There are 9 crystals that contain silicon to choose from, and the aim is a minimum direct gap of 3.422 eV, within 0.100 eV. Each candidate's minimum direct gap is computed separately at the r2SCAN level in VASP.

For each candidate the mean nearest-neighbour distance has been computed before, and the results are set out here.

| candidate | mean nearest-neighbour distance (Å) |
|---|---|
| Zr2HfSiO8 (C2/m) | 1.9136 |
| Cu2HgSiSe4 (I-42m) | 2.3817 |
| MgSiO3 (Cmcm) | 1.8432 |
| CsLaSi2O6 (P4/mmm) | 2.0285 |
| Ag2HgSiTe3O (Cm) | 2.2902 |
| Si5Ge3 (P3m1) | 2.3771 |
| Zr3SiO8 (Immm) | 1.9167 |
| Si3Ge (Imm2) | 2.3643 |
| ZrHfSiO6 (P3m1) | 1.9829 |

Earlier results for crystals that contain silicon show that those with a larger mean nearest-neighbour distance mostly have a smaller minimum direct gap, and this guides the choice of candidate.

First in line is Ag2HgSiTe3O, with a calculated minimum direct gap of 0.805 eV. As the result falls short of the target, the next candidate should have a smaller mean nearest-neighbour distance. Zr3SiO8, with 1.9167 Å, yields 3.042 eV. The two most recent results, taken as lying on a straight line, indicate a mean nearest-neighbour distance of approximately 1.8533 Å. MgSiO3, with 1.8432 Å, is closest to this and yields 6.023 eV. A straight line through the last two results puts the target at a mean nearest-neighbour distance of about 1.9073 Å. Of the remaining candidates, Zr2HfSiO8 comes nearest (1.9136 Å), and it gives 3.053 eV. With four runs completed, the search has to be left unresolved. Its guiding rule and the results to date would place the mean nearest-neighbour distance of the wanted crystal between 1.8432 Å and 1.9136 Å, a window that none of the candidates not yet tried occupies. The nearest approach was Zr2HfSiO8's 3.053 eV.